# Screening crystals that contain nickel by density

To find which of 11 crystals that contain nickel has a density of 7.0 g/cm³, within 0.3 g/cm³, we run PBEsol calculations in the unnamed code on one candidate at a time. Each candidate's mean atomic mass is already available:

```
candidate,mean atomic mass (u)
TiNi (CsCl type),53
Ni3Pb2S2 (R-3m),94
NiBi (NiAs type),134
Ni3Si (Amm2),51
BaNi2As2 (I4/mmm),81
AlNi3 (P6_3/mmc),51
NiSi (P1),43
NiCuAu (P3m1),106
BaNiF6 (R-3m),39
NiS2 (Pnnm),41
BeNi (CsCl type),34
```

We can use a trend from earlier results: in crystals that contain nickel, a higher mean atomic mass usually comes with a higher density.

Candidate one is Ni3Pb2S2, and its density is 9.0 g/cm³. This lies above the target. A crystal with a lower mean atomic mass comes next, namely TiNi (53 u), and the result is 6.8 g/cm³. That is close enough to the target of 7.0 g/cm³, so this crystal is the answer.